# Which of the crystals that contain nickel has the wanted formation energy?

The goal is a formation energy of -0.23 eV/atom, within 0.05 eV/atom. The candidates are 13 crystals that contain nickel. We calculate them one after the other with r2SCAN, using the unnamed plane-wave code.

Earlier calculations provide one more number per candidate, the mean nearest-neighbour distance. See the table.

```
candidate	structure	mean nearest-neighbour distance (Å)
NiAuF6	P3	1.94
In2Ni	I4/mcm	2.71
NiCuRu	P3m1	2.51
In2Ni2Au	P3m1	2.57
Co3Ni5Si3Ge5	Pm	2.29
Cr2NiO3	P-3m1	2.11
Ni3Sn2S2	R-3m	2.32
In2NiPd	C2/m	2.66
ZrNi4Sn	F-43m	2.56
NiPdSi4	P4/mmm	2.38
TiNi4Si3	R3	2.36
InNiSn	half-Heusler	2.67
Fe3Co2Ni7	P2/m	2.47
```

This rule holds for crystals that contain nickel in earlier results: if the mean nearest-neighbour distance is larger, the formation energy is mostly higher too. It guides the search. Candidate 1 is In2NiPd. We get a formation energy of -0.37 eV/atom. This falls short. We try In2Ni, with a larger mean nearest-neighbour distance of 2.71 Å. It gives -0.14 eV/atom. A straight line through the last two results puts the target at a mean nearest-neighbour distance of about 2.69 Å. Of the crystals left, InNiSn comes nearest, with 2.67 Å. It gives -0.20 eV/atom. So this crystal is the one we wanted. We stop.